We have 13 crystals of three elements and want one whose band gap is 4.11 eV, give or take 0.10 eV. We calculate the band gap for one candidate after another with PBEsol in ABINIT. Here is the formation energy for each candidate, taken from earlier calculations.

| candidate | structure | formation energy (eV/atom) |
|---|---|---|
| Ti3Ga4Mo3 | Amm2 | −0.33 |
| ZrTi3N4 | Pmmm | −1.92 |
| Ge2SnO6 | C222 | −1.46 |
| ZrGeO3 | cubic perovskite | −2.09 |
| LiNbS3 | C2/m | −1.02 |
| Ti2InC | P6_3/mmc | −0.77 |
| Cs2HgF4 | I4/mmm | −2.25 |
| ScAlN2 | P3m1 | −1.58 |
| NaNbO3 | R3c | −2.57 |
| ScInN2 | C2/m | −0.92 |
| In2PbO4 | Ama2 | −1.28 |
| TiTaAl10 | P312 | −0.17 |
| SrHfO3 | R-3c | −3.46 |

Earlier results for crystals of three elements show that those with a higher formation energy mostly have a smaller band gap. We use that to pick which candidate to try. We start with In2PbO4, and its band gap comes out at 2.37 eV. The result is below the target, so we go for a lower formation energy. With NaNbO3, at −2.57 eV/atom, we get 2.68 eV. Too low. We move to a lower formation energy and take SrHfO3, whose formation energy is −3.46 eV/atom. It gives 4.15 eV. This crystal meets 4.11 eV, and we need to look no further.